# Search over biaxial strain in the (10-10) plane for a specified volume per atom of AlGaInP3 (P3m1)

We require the biaxial strain in the (10-10) plane that brings the volume per atom of AlGaInP3 (P3m1) to 22.784 Å³ (tolerance 0.040 Å³). Runs were made with tblite at the GFN1-xTB level. For this study, calculations are possible at -1, 0, +1 and +2 % and at no other setting.

The initial run was made at 0 % and gave 23.076 Å³.

The result stands too high, and stretching a crystal usually gives it more volume. On that basis −1 % is chosen next and gives 22.798 Å³. That lies within tolerance, and no further runs are needed.